# The density of Cs2TeCl6 (Fm-3m) as the share of Cl replaced by Br is varied

This section finds the share of Cl replaced by Br that gives Cs2TeCl6 (Fm-3m) a density of 4.00 g/cm³, within 0.05 g/cm³. All runs used PBEsol as implemented in CP2K. Only 0, 16.7, 50, 83.3 and 100 % are available as settings for the runs.

We started at 83.3 %. This gives 4.28 g/cm³. Since the result is too high, we tried 16.7 % to see the trend. It gives 3.65 g/cm³. A straight line through the last two runs reaches the target at about 54 %. The nearest available setting is 50 %, which gives 3.97 g/cm³. The search stops here, since the result matches 4.00 g/cm³ within the tolerance.